The aim is to identify, among 11 crystals of space group C222, a crystal whose Fermi velocity is 2.607 ×10⁵ m/s within 0.300 ×10⁵ m/s. Candidates are calculated sequentially with r2SCAN, using VASP.

The table below lists the mean nearest-neighbour distance of each candidate, taken from earlier calculations.

```
candidate  mean nearest-neighbour distance (Å)
SiGePb2                                   2.90
GaAlSb2                                   2.81
Ti2SiGe                                   2.52
InPd2Ge                                   2.62
V2H                                       1.78
V2Cl                                      2.39
V2O                                       1.99
InAlSb2                                   2.88
GaInSb2                                   2.90
SiGeSn2                                   2.79
InBSb2                                    2.59
```

Earlier results for crystals of space group C222 show that those with a larger mean nearest-neighbour distance mostly have a higher Fermi velocity. This guides the choice of candidates.

InBSb2 is calculated first. Its Fermi velocity is 8.044 ×10⁵ m/s.

With the value too high, the next choice is V2O, whose mean nearest-neighbour distance of 1.99 Å is smaller. The calculation gives 1.968 ×10⁵ m/s.

This is below the target, so a crystal with a larger mean nearest-neighbour distance is taken next: V2Cl, with a mean nearest-neighbour distance of 2.39 Å. It gives 2.552 ×10⁵ m/s.

The result agrees with the target of 2.607 ×10⁵ m/s within the tolerance, and this crystal is therefore the one that was sought.